## Screening crystals that contain zinc for a target effective electron mass

Which of 13 crystals that contain zinc has an effective electron mass of 0.110 mₑ, within 0.020 mₑ? The effective electron mass is calculated with PBE+D3(BJ) in SIESTA 5.4.2, one candidate at a time.

Earlier calculations give the minimum direct gap of each candidate, as listed in the table below.

| candidate | minimum direct gap (eV) |
|---|---|
| ZnHgS2 (P3m1) | 0.6 |
| MgZn3Se2S2 (P3m1) | 1.9 |
| Zn6Te4SeS (C222) | 1.2 |
| MgZnGe2O6 (R3) | 2.8 |
| ZnSn3O4 (Pmm2) | 1.7 |
| MgZn7O8 (Cm) | 1.2 |
| ZnSnO2 (P4mm) | 1.7 |
| ZnCl2 (R-3m) | 4.6 |
| MgZn3O4 (P-43m) | 1.4 |
| Mg7ZnO8 (P2/m) | 3.8 |
| Zn5CdS6 (P3m1) | 1.9 |
| ZnSiN2 (Pna2_1) | 3.9 |
| MgZn2CdTe4 (Cm) | 1.4 |

Among crystals that contain zinc, a larger minimum direct gap mostly goes with a larger effective electron mass, according to earlier results. We use this to choose the next candidate.

The first candidate is ZnSiN2, with an effective electron mass of 0.339 mₑ. The result is above the target. We therefore turn to a crystal with a smaller minimum direct gap, namely Zn5CdS6 (1.9 eV), and obtain 0.184 mₑ. The value exceeds the target, which points to a crystal with a smaller minimum direct gap. Zn6Te4SeS has 1.2 eV, and its calculation gives 0.097 mₑ. This crystal meets the target of 0.110 mₑ within the tolerance, so it is the one we wanted.